# Ga2AsP (R3m): finding the biaxial strain in the (11-20) plane that gives the wanted minimum optical phonon frequency

This report tracks a search: we vary the biaxial strain in the (11-20) plane for Ga2AsP (R3m) until its minimum optical phonon frequency reaches 66.98 cm⁻¹ within 0.40 cm⁻¹, calculating with PET-OMat-S in UPET 0.3.1. We restrict the search to -1.5, -0.75, 0, +0.75 and +1.5 %, since the setup allows runs at these settings only.

The first run, at 0 %, gives 64.83 cm⁻¹. Too low so far. To learn which way to go, we add a run at -0.75 %, which gives 62.16 cm⁻¹. Drawing a straight line through the last two results, we expect the target at about +0.60 %. The closest setting we can use is +0.75 %, which gives 66.74 cm⁻¹. That meets the tolerance, and the search for 66.98 cm⁻¹ ends here.